At which biaxial strain in the (001) plane does the band gap of SnPb3O4 (I4mm) reach 0.839 eV, within 0.020 eV? Calculations with rev-vdW-DF2 in VASP 6.6.1 answer this. We can run at -2.4, -1.2, 0, +1.2 and +2.4 %. No other settings are possible.

First run: at 0 %, the value is 0.931 eV. This lies above the target. A second run at +2.4 % should show which way to go. It yields 1.083 eV.

Drawing a straight line through the last two results gives about −1.5 %. The nearest setting we can use is −1.2 %. There the value is 0.853 eV. This result meets the target. The search stops after three runs.